Tuning the effective electron mass of Mo2Se3S (P-3m1) by biaxial strain in the (0001) plane

Target: an effective electron mass of 0.62 mₑ for Mo2Se3S (P-3m1), to within 0.01 mₑ. Variable: biaxial strain in the (0001) plane. Calculations: PBE+D3(BJ), VASP 6.6.1. Calculations are available only at -1.5, -0.75, 0, +0.75 and +1.5 %.

An initial calculation at 0 % gives 0.59 mₑ. Too low, and with a single point the direction is undetermined. A second run at +1.5 % yields 0.66 mₑ.

By a linear estimate from the two latest runs, the target lies at about +0.64 %. The run is made at +0.75 %, the nearest possible setting, and gives 0.62 mₑ. This satisfies the tolerance for the target value 0.62 mₑ, and the search ends after three runs.